Task: find the pressure that brings the lattice parameter b of ZnCdSeS (Pmm2) to 4.045 Å (tolerance 0.002 Å). Method: PBE+D3(BJ), program: CP2K 2026.2. Only the following settings are available for calculation: 0, 0.5, 1 and 1.5 GPa.

Starting at 0 GPa gives 4.078 Å. The value so far is too high. Since pressure usually shortens the lattice parameters, the next run uses 1 GPa. It gives 4.056 Å. The linear estimate from the last two runs is about 1.50 GPa. The next run is at the nearest setting, 1.5 GPa, and gives 4.045 Å. The deviation from the target 4.045 Å is within the tolerance. The search ends here.